The question was at which pressure the lattice parameter c of Ba2ZrTiO6 (P4/mmm) would come to 8.107 Å, with a tolerance of 0.006 Å. Calculations with rev-vdW-DF2 in CP2K were used to answer it. Runs could be carried out only at 0, 2, 4, 6 and 8 GPa.

The search began with a run at 0 GPa and a result of 8.216 Å. The result was too high, and it is known that pressure usually shortens the lattice parameters. The search therefore moved to 2 GPa, which gave 8.183 Å.

The last two runs, joined by a straight line, pointed to about 6.6 GPa. The next run was therefore made at 6 GPa, the nearest available setting, and gave 8.123 Å. A straight line through the last two runs reached the target at about 7.1 GPa. The nearest available setting was 8 GPa, which gave 8.095 Å. No setting met the requirement. The neighbouring settings 6 GPa and 8 GPa gave results on either side of 8.107 Å, and both were outside the tolerance. 8 GPa came closest, at 8.095 Å, and linear interpolation placed the target at roughly 7.1 GPa.